# Finding the pressure that gives NiRuGe2 (Pmn2_1) a target density

The aim is to find the pressure at which NiRuGe2 (Pmn2_1) has a density of 9.24 g/cm³, to within 0.03 g/cm³. Calculations use r2SCAN in GPAW 26.7.0. The choice of setting is limited to 0, 5, 10 and 15 GPa.

At 0 GPa, the first run gives 9.00 g/cm³. The value so far is too low. Since pressure raises the density, the next setting is 5 GPa. It gives 9.24 g/cm³. This lies within the tolerance. The search stops here, after two runs.